Which biaxial strain in the (0001) plane gives Mo4Se7S (P3m1) an effective hole mass of 1.311 mₑ, allowing 0.020 mₑ? The answer comes from calculations with optB88-vdW, run in CP2K. Before these calculations, all structures were relaxed with a different method, PBE+D3(BJ). Runs can only be done at -1.6, -0.8, 0, +0.8 and +1.6 %. Nothing in between is available.

At +0.8 %, the first calculation yields 0.992 mₑ. This is too low, and a single run does not show which way to go. A second run at +1.6 % gives 0.922 mₑ. The last step went the wrong way, so the next run is at 0 %, on the other side. It gives 1.077 mₑ. From a linear estimate through the last two points, the target lies near −2.42 %. The closest available setting, −1.6 %, yields 1.320 mₑ. With 1.320 mₑ at −1.6 %, the target is reached.